**The biaxial strain in the (001) plane that gives BP (zinc blende) a chosen volume per atom**

This entry records a search for the biaxial strain in the (001) plane at which BP (zinc blende) attains a volume per atom of 11.77 Å³ to within 0.04 Å³, using PBEsol in VASP 6.6.1. For this question the available runs cover -2.4, -1.2, 0, +1.2 and +2.4 % only.

The first run, at +2.4 %, gives 11.98 Å³. So far the result is too high. It is known that stretching a crystal usually gives it more volume, so +1.2 % is the natural next step, and it gives 11.76 Å³. This result lies within the tolerance, and the search ends. An interpolation between the runs places the exact value of 11.77 Å³ at roughly +1.25 %.